The aim was to find the biaxial strain in the (001) plane at which the strain normal to the plane of Li5GaTeN2 (P4/mmm) reached -0.15 % within 0.03 %. This was determined from PBE calculations in SIESTA. The grid of settings comprised -1, -0.5, +0.5 and +1 % only.

The initial setting was +1 %, giving -0.32 %. The run so far had given a value that was too low. The next setting, -0.5 %, was taken on the side indicated because a crystal that is stretched in a plane usually gets thinner across it. It yielded 0.16 %.

From the last two points, a linear estimate put the target at roughly +0.47 %. The closest setting, +0.5 %, was used next and gave -0.16 %. This agreed with the target of -0.15 % within the tolerance, and no more runs were needed after three runs.